Which of the crystals of space group Imm2 that contain selenium has the wanted Young's modulus

Which of 13 crystals of space group Imm2 that contain selenium has a Young's modulus of 36.1 GPa, within 2.0 GPa? The Young's modulus is calculated for one candidate at a time. The calculations use PET-OMAD-S in UPET 0.3.1. The mean nearest-neighbour distance of every candidate is known from earlier calculations. Here they are.

| candidate | mean nearest-neighbour distance (Å) |
|---|---|
| Cd5TeSe2S2 | 2.58 |
| Zn5TeSe3S | 2.43 |
| MgCd4Te3Se2 | 2.72 |
| BeCd4Te3Se2 | 2.63 |
| BiSb3Te5Se | 3.04 |
| Cd2HgSeS2 | 2.55 |
| Mg4Cd4Te3SeS4 | 2.55 |
| Mg5TeSe4 | 2.59 |
| Mg4Cd4TeSe3S4 | 2.52 |
| Zn7Se6S | 2.41 |
| ZnCd4Te3Se2 | 2.68 |
| Hg3SeS2 | 2.56 |
| Cd3SeS2 | 2.54 |

Earlier results cover crystals of space group Imm2 that contain selenium. In them, the Young's modulus is mostly lower where the mean nearest-neighbour distance is larger. This helps decide which candidate to try.

ZnCd4Te3Se2 is calculated first. The result is 42.2 GPa. Too high. The next candidate needs a larger mean nearest-neighbour distance. That is MgCd4Te3Se2, at 2.72 Å. Its result is 36.8 GPa. The search ends here. This crystal is the one sought.